ZnCd4TeSe4 (R3m): finding the strain along [0001] under uniaxial stress that gives the wanted mean nearest-neighbour distance

We look for the strain along [0001] under uniaxial stress at which the mean nearest-neighbour distance of ZnCd4TeSe4 (R3m) reaches 2.674 Å, within 0.001 Å, and answer this with PBE calculations in SIESTA 5.4.2. We restrict the search to -2, -1, 0, +1 and +2 %, since the setup allows runs at these settings only.

The first result is 2.664 Å, at 0 %.

The current value is too low, and stretching a crystal usually moves its atoms apart. The next run therefore uses +1 % and returns 2.670 Å.

A straight line through the last two runs reaches the target at about +1.7 %. The nearest available setting is +2 %, and it gives 2.674 Å.

The value is close enough to 2.674 Å, so no further runs follow.